We look for a crystal among 13 crystals of three elements with a band gap of 7.378 eV. A result within 0.200 eV counts. Each candidate is calculated on its own with B3LYP in the unnamed code. The crystal structures were relaxed with PBEsol before these calculations. For each candidate, the mean atomic mass is known in advance. The values are listed here.

| candidate | mean atomic mass (u) |
|---|---|
| BiVO4 (P4/nbm) | 53.99 |
| BaNaP (P-62m) | 63.76 |
| GaAlN2 (P3m1) | 31.18 |
| Ga4As3P (Amm2) | 66.83 |
| Nb2AsP (Pc) | 72.93 |
| Zn3CdS4 (P3m1) | 54.60 |
| TaNbP2 (Cm) | 83.95 |
| Na2SO4 (Fddd) | 20.29 |
| ZnCoTe2 (P-4m2) | 94.88 |
| CuScO2 (P6_3/mmc) | 35.12 |
| NbAsS4 (I-4) | 49.34 |
| ZnHgO2 (P3m1) | 74.49 |
| Ag2SO4 (Fddd) | 44.54 |

For crystals of three elements, earlier results show that the mean atomic mass and the band gap mostly move in opposite ways. So a higher mean atomic mass points to a smaller band gap. I chose candidates with this in mind.

Our first candidate is BaNaP, with a calculated band gap of 2.053 eV.

That value is too low. We move to a lower mean atomic mass and take Na2SO4, whose mean atomic mass is 20.29 u. The result is 7.277 eV.

It meets the target within the tolerance. The search needed two runs to find this crystal.